# On the choice of thickness of a film with (001) faces for a given net spin moment per atom of MnO (rock salt)

The question addressed is which thickness of a film with (001) faces brings the net spin moment per atom of MnO (rock salt) to 2.343 μB, within 0.005 μB. Answers are obtained from PBEsol calculations carried out in Quantum ESPRESSO. Calculations are available only at the following settings: 4.3, 8.7, 13 and 17.4 Å.

The search begins at 17.4 Å, where the result is 2.291 μB. The first run lay at the limit of the available settings, and its value is too low. Of the settings left, 13 Å is taken next. The result is 2.341 μB. This is within the tolerance around the target, and no further runs are needed. The search required two runs in total.